The question here is which thickness of a hydrogen-capped film with (311) faces brings the band gap of Ge (diamond) to 1.8 eV within 0.1 eV. It is answered with PBE calculations in CP2K. The choice is limited to 3.5, 5.2, 7 and 8.7 Å, because runs were possible only at these settings.

Starting at 8.7 Å gives a value of 1.1 eV. With the first run at the limit of the range and its value too low, only the settings on the far side were left to try. 7 Å came next and gave 1.4 eV. The direction was right, but the step was too small. A run further on, at 5.2 Å, gives 1.8 eV. This is within the tolerance, so the search ended after three runs.